Which biaxial strain in the (100) plane brings the in-plane stress of Al3CoNi (Imm2) to 2.9 GPa, within 0.3 GPa? Calculations with r2SCAN, done in VASP, settle this. Runs are possible only at -1, -0.5, +0.5 and +1 %.

The search starts at -1 %. The result is -2.9 GPa.

Result so far: too low. From physics, more stretching needs more tensile stress. The search therefore continues with -0.5 %, which gives -1.5 GPa.

From the last two runs, a straight line puts the target at about +1.07 %. At +1 %, the closest setting, the run gives 2.8 GPa.

This matches 2.9 GPa within the tolerance. The search stops after three runs.

The runs are collected in the table below. The order is that of execution.

| strain (%) | in-plane stress (GPa) |
|---|---|
| -1 | -2.9 |
| -0.5 | -1.5 |
| 1 | 2.8 |